**Volume per atom of crystals that contain cadmium: search for a target value**

Calculations with LDA in VASP determine the volume per atom of 9 crystals that contain cadmium, one at a time, until one comes to 14.497 Å³, within 0.400 Å³. The table lists the known mean atomic mass of every candidate.

| candidate | structure | mean atomic mass (u) |
|---|---|---|
| CdGeAs2 | I-42d | 83.7 |
| CsCdI2Br | Fmmm | 115.8 |
| Cd3SeS2 | P-3m1 | 80.1 |
| CdSnS3 | R-3 | 65.5 |
| NaCd4P3 | R-3m | 70.7 |
| YInCdO4 | R3m | 54.3 |
| Zn5CdS2O4 | P3m1 | 47.3 |
| Mg2CdHg2S5 | I-4m2 | 72.2 |
| CdSnTeS | P4/mmm | 97.7 |

Earlier data on crystals that contain cadmium show that the volume per atom is mostly larger where the mean atomic mass is higher. This holds for crystals that contain cadmium and directs the search. First, CdSnS3 is calculated: 21.350 Å³. With the value too high, the next candidate is Zn5CdS2O4, with a lower mean atomic mass (47.3 u). It yields 14.373 Å³. The crystal matches the target of 14.497 Å³. The search ends after two runs.